# Searching crystals of four elements for the desired effective hole mass

Which of 8 crystals of four elements has an effective hole mass of 2.133 mₑ, within 0.070 mₑ? The candidates were calculated one at a time with LAK in VASP to answer this. The calculations start from structures that had already been relaxed with LDA.

Previous calculations supply the band gap for all candidates, listed in the table that follows.

```
candidate   structure  band gap (eV)
AlGa2InSb4         Cm          0.719
Lu2AlGaO6        C2/m          4.822
Al3Ga3Sb5P       P3m1          0.641
Li2Bi2Se3S       Imm2          0.864
CsLiPb2Cl6     P4/mmm          2.103
TaSn2BiO6        I4/m          1.601
SiGeSn6O16       Pmmm          2.435
TaAlSi2O8       I-4m2          4.770
```

The choice of candidates was guided by a trend seen earlier for crystals of four elements: where the band gap is larger, the effective hole mass is mostly larger as well.

Starting with CsLiPb2Cl6, the calculation yields 0.198 mₑ. Being too low, the result leads to Lu2AlGaO6, a candidate with a larger band gap of 4.822 eV. Its calculation gives 2.173 mₑ. This crystal meets the target within the tolerance and ends the search.